# The volume per atom of GaP (zinc blende) versus the strain along [001] under uniaxial stress, and where it meets the target

Here the goal is a volume per atom of 20.38 Å³ for GaP (zinc blende), within 0.01 Å³, and the setting to vary is strain along [001] under uniaxial stress. All runs use r2SCAN in the unnamed code. As for the grid, it covers -1.6, -0.8, 0, +0.8 and +1.6 % and nothing in between, since no other settings could be run.

First try: −0.8 %, which gives 20.19 Å³. The value so far is too low. Since stretching a crystal usually gives it more volume, the next setting to try is +0.8 %, which gave 20.32 Å³.

Linearly, the last two runs point to about +1.54 %. I used +1.6 %, the nearest setting, and got 20.38 Å³. That is within tolerance of the target, so the search stops here.

The full list of runs, kept in the order they were carried out, is below.

```
strain (%)  volume per atom (Å³)
−0.8                       20.19
0.8                        20.32
1.6                        20.38
```